Suppose we need the transverse strain of AlIn3Bi2Sb2 (Fmm2) to be -0.8 %, within 0.1 %. We find the strain along [010] under uniaxial stress that achieves this by calculating with PBE in VASP 6.6.1 at one setting after another. Keep in mind that the search is limited to the settings -2, -1, +1 and +2 %, because runs can only be carried out at these.

To start, we try -1 %, which gives 0.5 %. The result so far is too high. Since a crystal that is stretched in one direction usually shrinks across it, the next setting should lie on the side that corrects this, so we ran +2 %, which gave -0.9 %. This meets the target within the tolerance, and the search stops here. All together, two runs were made.